To find which of 9 crystals of space group P4/mmm reached a maximum zone-centre phonon frequency without LO shift of 257.53 cm⁻¹, within 20.00 cm⁻¹, candidates were calculated singly with r2SCAN in VASP.

The volume per atom of the candidates had been calculated before, and the values appear in the table below.

```
candidate,volume per atom (Å³)
TiNbCN,10.434
K2PtBr4,33.971
TiTaCN,10.391
CdPbS2,23.511
TiRu2Mo,14.562
La2CuAg,25.864
ScTaPb2O6,13.488
TiAl2Ag,15.943
TiVCN,9.265
```

Among crystals of space group P4/mmm, a larger volume per atom had mostly gone together with a lower maximum zone-centre phonon frequency without LO shift in earlier results. The search made use of this.

1. The calculation for TiNbCN, the first candidate, gave 584.18 cm⁻¹.
2. With the result too high, the next pick was CdPbS2, whose volume per atom was larger at 23.511 Å³. It gave 180.25 cm⁻¹.
3. The result fell short, so a crystal with a smaller volume per atom came next. TiAl2Ag, at 15.943 Å³, gave 341.72 cm⁻¹.

That was where the search stopped. Both the earlier results and the guiding rule pointed to a volume per atom between 15.943 Å³ and 23.511 Å³, but none of the remaining candidates sat in that window. CdPbS2 had come closest, at 180.25 cm⁻¹.